**Pressure as a route to a target band gap in Ba2ZrSnO6 (P4/mmm)**

Task: find the pressure that gives Ba2ZrSnO6 (P4/mmm) a band gap of 5.12 eV, within 0.05 eV. The answer comes from HSE06@PBE calculations done in GPAW. The crystal structures were relaxed beforehand with PBE. The available settings are 0, 3, 6 and 12 GPa, and no others can be run.

The search starts at 0 GPa. The result is 4.63 eV. The first run used a setting at one end of the range, and its result was too low. Only settings on one side of it remain. The next run uses 6 GPa and gives 5.11 eV. That meets the target within the tolerance, so the search finishes with two runs.